**Which of the crystals that contain rhenium has the wanted shear modulus**

The question is which of 9 crystals that contain rhenium has a shear modulus of 152 GPa, within 5 GPa. I calculate the shear modulus with PET-MAD-S 1.6 in UPET 0.3.1, one candidate at a time.

We already have the formation energy for every candidate from earlier calculations. They are:

| candidate | structure | formation energy (eV/atom) |
|---|---|---|
| HfReTe2S2 | Imm2 | −0.8129 |
| ReW7 | P-4m2 | 0.1001 |
| MgReN2 | P6_3/mmc | −0.5477 |
| Re3WTe4S4 | R3m | −0.4888 |
| NbRe3Te4S4 | R3m | −0.5885 |
| ZrHf3Re8 | P3m1 | −0.4368 |
| HfVRe | Imma | −0.4128 |
| AlRe2B2 | Cmmm | −0.3147 |
| VPtIrRe | Pmm2 | −0.4079 |

Among crystals that contain rhenium, a higher formation energy mostly goes with a higher shear modulus, according to earlier results. That guides which candidate I try.

My first calculation is for VPtIrRe and gives 134 GPa. That is too low, so I take a crystal with a higher formation energy next: AlRe2B2, whose formation energy is −0.3147 eV/atom. It gives 154 GPa. This lies within the tolerance, so the search ends with this crystal after two runs.